### Finding a wanted ionisation energy among films with (11-20) faces

Question: which of 10 films with (11-20) faces has an ionisation energy of 6.4 eV, within 0.1 eV? The ionisation energy is calculated with PBE in VASP, one candidate at a time. All crystal structures had been relaxed with another method, r2SCAN, before these runs.

Earlier calculations already provide the band gaps of the candidates, shown here:

```
candidate          crystal structure             film  band gap (eV)
BaNa2S2(11-20)                 P-3m1           13.6 Å          2.485
CdSe(11-20)                 wurtzite            6.4 Å          1.765
AlGaIn3Sb5(11-20)                R3m            6.8 Å          0.227
CdHClO(11-20)                 P6_3mc            9.1 Å          2.928
CdZnS2(11-20)                    R3m            7.9 Å          2.010
Al2PN(11-20)                    P3m1            6.9 Å          1.555
Si3Ge2Sn(11-20)                 P3m1  8.1 Å, H-capped          1.210
CaCd2P2(11-20)                 P-3m1            8.5 Å          0.743
Zr2HfS6(11-20)                 P-3m1            4.7 Å          0.389
ScAlO3(11-20)                    R3c            5.1 Å          3.562
```

Among films with (11-20) faces, those whose band gap is larger have mostly shown a higher ionisation energy in earlier results. The search uses this as a guide.

1. First up is BaNa2S2(11-20), at 4.4 eV.
2. The result is too low. Next comes ScAlO3(11-20), whose band gap is larger (3.562 eV). It gives 6.4 eV.

The result meets the target of 6.4 eV, which ends the search with this crystal.